At which biaxial strain in the (001) plane does the mean nearest-neighbour distance of ZnAg2GeS4 (I-4) come to 2.302 Å, within 0.001 Å? This is answered with calculations using LDA in VASP 6.6.1. At settings other than -1.5, -0.75, 0, +0.75 and +1.5 %, no runs could be done.

We start at 0 %, which gives 2.299 Å. Up to this point the value was too low. It is known that stretching a crystal usually moves its atoms apart, so the search moved to +1.5 % and obtained 2.305 Å.

A linear estimate from the last two runs puts the target at about +0.75 %, so the next run is at +0.75 %, the nearest setting available. It gives 2.302 Å. This is within the tolerance, so the search ended after three runs.